### Matching a wanted minimum direct gap within crystals of 5 elements

Among 14 crystals of 5 elements, one with a minimum direct gap of 2.604 eV, within 0.100 eV, is sought. Candidates are calculated one at a time with r2SCAN in VASP. Values of mean nearest-neighbour distance for the candidates, taken from earlier calculations:

| candidate | structure | mean nearest-neighbour distance (Å) |
|---|---|---|
| KBe2BO3F2 | R-3c | 1.59 |
| Mg3ZnSi2Sn2O12 | P1 | 1.83 |
| LaScTaNbO8 | P2 | 1.97 |
| NaLaZrHfO6 | F-43m | 2.21 |
| NaLaHfPbO6 | F-43m | 2.21 |
| BaCaZrTiO6 | P4mm | 2.09 |
| LaTiAlSnO6 | F-43m | 2.07 |
| LiLaHfTiO6 | F-43m | 2.12 |
| MgCuAgSiS4 | I-4 | 2.25 |
| Mg2In2CdSiO8 | Cm | 1.93 |
| ZrZnCu2Se3S | P1 | 2.36 |
| AlGaIn3As3P2 | Cm | 2.47 |
| CsKAgSbCl6 | F-43m | 2.87 |
| Cs2K3CuTeO2 | P-4m2 | 2.59 |

In earlier results for crystals of 5 elements, the minimum direct gap is mostly smaller where the mean nearest-neighbour distance is larger. Candidates are chosen accordingly. For AlGaIn3As3P2, the first candidate, the minimum direct gap is 0.887 eV. Too low, hence a smaller mean nearest-neighbour distance. BaCaZrTiO6, at 2.09 Å, gives 2.508 eV. This crystal meets the target 2.604 eV within the tolerance and ends the search after two runs.